## The band gap as a selection criterion for crystals that contain germanium

The band gap is to be calculated with PBE0@PBE in GPAW 26.7.0, one crystal at a time, until one of 15 crystals that contain germanium is found with a value of 5.3 eV, within 0.2 eV. The geometries come from a prior relaxation with PBEsol, a method other than the one used for the properties.

As a guide, the mean atomic mass of each candidate, already known, is listed in the following table.

```
candidate	mean atomic mass (u)
Hf2SiGeO8 (Cmmm)	48.81
MgGeN2 (R-3m)	31.24
Si10GeSn (Cm)	39.35
Si3Ge3N8 (C2)	29.59
Si3Ge2 (C2/m)	45.90
CdGePbS4 (I-4)	74.35
CdGePbSe4 (I-4)	101.16
SiGeSn2O8 (Imm2)	38.84
Cs2GeSnCl6 (P4/m)	66.99
MgGeO3 (Cm)	28.99
Si5GeN8 (Pm)	23.22
SiGeO4 (P-42_1m)	27.45
ZrGeO4 (Cmmm)	37.98
SiGe3O8 (Immm)	31.16
Si3GeO8 (C2)	23.74
```

For crystals that contain germanium, earlier results suggest that the mean atomic mass and the band gap mostly move in opposite directions. Candidates with a higher mean atomic mass are therefore expected to have a smaller band gap.

Candidate 1 is SiGe3O8, giving 4.9 eV.

Since the value is too low, the next crystal should have a lower mean atomic mass. The choice is SiGeO4, at 27.45 u, and it yields 5.7 eV.

The value is too high, so the search turns to a higher mean atomic mass: Si3Ge3N8, at 29.59 u, gives 5.2 eV.

The deviation is within the tolerance. The crystal sought has therefore been found after three runs.